The band gap of Al2GaP3 (C222) as a function of the biaxial strain in the (010) plane

For Al2GaP3 (C222), the band gap depends on the biaxial strain in the (010) plane. The aim is a band gap of 2.73 eV, within 0.01 eV. We calculate it with PBE0@PBE in GPAW. Each structure had first been relaxed with a different method, PBEsol. Calculations are available only at the following settings: -3, -2, -1 and 0 %.

A first calculation at 0 % yields 2.91 eV. The value from the first run is too high. That run used the outermost setting, so nothing lies further in that direction. We therefore turn to −1 %, and obtain 2.83 eV. The last two runs define a straight line. It meets the target at roughly −2.2 %. The closest setting available is −2 %, with a result of 2.73 eV. This lies within the tolerance of the target, so the search ends.